The question is which of 9 crystals that contain nitrogen has an effective hole mass of 0.63 mₑ, within 0.01 mₑ. The effective hole mass is calculated with LDA in GPAW 26.7.0, one candidate at a time. Structures were not relaxed in this step. They had been relaxed beforehand with r2SCAN.

The following table gives the minimum direct gap of the candidates. These values come from earlier calculations.

```
candidate    structure  minimum direct gap (eV)
ZrBN2Cl          I-4m2                    2.745
Ca3LiMgB3N6       R-3m                    2.590
AlBN2           Pca2_1                    4.515
RbTaN2            R-3m                    1.644
Sc3Al2InN6          C2                    1.647
GeSnN2            Ima2                    1.574
LaSc4InN6         C2/m                    1.351
Al5GaN6           P31m                    3.884
GaAlN2          Pca2_1                    3.138
```

For crystals that contain nitrogen, earlier results link the minimum direct gap to the effective hole mass. A larger minimum direct gap mostly means a larger effective hole mass. Candidates are chosen accordingly.

The search starts with LaSc4InN6. The calculated effective hole mass is 0.57 mₑ. The result falls short. The search moves to a larger minimum direct gap. The candidate is RbTaN2, at 1.644 eV. The result is 0.34 mₑ. The rule of thumb fails for RbTaN2. Its result lies further from the target. Other factors besides the minimum direct gap matter. Since the value is too low, GaAlN2 follows. Its minimum direct gap of 3.138 eV is larger. The calculation gives 0.63 mₑ. Its value meets the target of 0.63 mₑ within the tolerance. The search stops with this crystal.